Search over share of Ge replaced by Si for a target formation energy of Pt3Ge2 (Cmcm)

For Pt3Ge2 (Cmcm), the question was at which share of Ge replaced by Si its formation energy would equal -0.5831 eV/atom, within 0.0100 eV/atom. It was answered with PBEsol calculations run in GPAW. The settings open to the runs were limited to 0, 25, 50, 75 and 100 %.

The search began at 0 %, which gave -0.4587 eV/atom. The value from the first run, made at the edge of the available settings, was too high. This left settings on one side only. 25 % came next and gave -0.5069 eV/atom. The straight line through the two latest points met the target at about 65 %. At 75 %, the nearest available setting, the result was -0.6257 eV/atom. A linear estimate from the last two runs put the target at about 57 %, so the next run was at 50 %, the closest setting available. It gave -0.5790 eV/atom. This met the target within the tolerance. In all, four runs were made.

The table below gives the full list of runs described above, ordered as they were made.

```json
[
  {"share replaced (%)": 0, "formation energy (eV/atom)": -0.4587},
  {"share replaced (%)": 25, "formation energy (eV/atom)": -0.5069},
  {"share replaced (%)": 75, "formation energy (eV/atom)": -0.6257},
  {"share replaced (%)": 50, "formation energy (eV/atom)": -0.5790}
]
```